Which crystal should we pick? The candidates are 9 crystals of space group P4mm. The goal is a minimum direct gap of 1.5 eV, within 0.1 eV. We compute the minimum direct gap of each candidate separately, with HSE06 in VASP. Keep in mind where the structures come from. They were relaxed earlier with r2SCAN. To guide the choice, we use the mean atomic mass. It is known for all candidates, as listed below.

| candidate | mean atomic mass (u) |
|---|---|
| W3MoO12 | 52.5 |
| Mg3Pb3Se4S2 | 89.5 |
| BaZrTiSnO6 | 49.1 |
| Ti2GePbO6 | 47.2 |
| BaSrTi2O6 | 41.7 |
| Ti2SiPbO6 | 42.7 |
| Ti2SnPbO6 | 51.8 |
| MgHfO3 | 50.2 |
| K2Cu2TeSe | 68.6 |

Here a rule from crystals of space group P4mm helps. As the mean atomic mass goes up, the minimum direct gap mostly goes down in these crystals. We choose accordingly.

We start with Ti2SiPbO6. The result is 1.9 eV. Above the target, so the next candidate should have a higher mean atomic mass. BaZrTiSnO6, at 49.1 u, gives 3.4 eV. This is a setback. BaZrTiSnO6 took us away from the target, against the rule of thumb. The mean atomic mass alone does not decide the result. We go on. Since the value exceeds the target, the next candidate should have a higher mean atomic mass. This is K2Cu2TeSe, at 68.6 u, which yields 1.5 eV. This crystal meets the target, 1.5 eV, and we stop after three runs.